Finding the pressure that gives ZrZnH6 (R-3m) a wanted density

Here we search for the pressure that gives ZrZnH6 (R-3m) a density of 5.85 g/cm³, within 0.04 g/cm³, using PBEsol in VASP. Only the settings 0, 5, 10 and 20 GPa are available for runs.

The first run, at 0 GPa, gives 5.06 g/cm³.

The value is too low. Since pressure raises the density, the next setting to try is 5 GPa, which gives 5.29 g/cm³.

A straight line through the last two runs reaches the target at about 17.2 GPa. The nearest available setting is 20 GPa, which gives 5.84 g/cm³.

This is within the tolerance, so the search stops here.